The target is a minimum direct gap of 3.380 eV for Sc2InN3 (P-3m1), with a tolerance of 0.005 eV. The setting to be varied is the biaxial strain in the (0001) plane. All runs use HSEsol in VASP 6.6.1. The geometries were not relaxed with the same method. They had been relaxed with LDA in advance. Calculations are available only at the following settings: 0, +1, +2 and +3 %.

The search starts at +3 %, which gives 3.436 eV. The value from the first run is too high. That run used the outermost setting, so nothing lies further in that direction. We therefore turn to +2 %, and obtain 3.427 eV. The last step went the right way, but not far enough. The next run is at 0 %, further on. It gives 3.342 eV. A straight line through the last two runs reaches the target at about +0.9 %. The nearest available setting is +1 %. It gives 3.381 eV. The result is close enough to 3.380 eV. The search is complete after four runs.

The table below lists all runs described above, in the order in which they were made.

```
strain (%)  minimum direct gap (eV)
3                             3.436
2                             3.427
0                             3.342
1                             3.381
```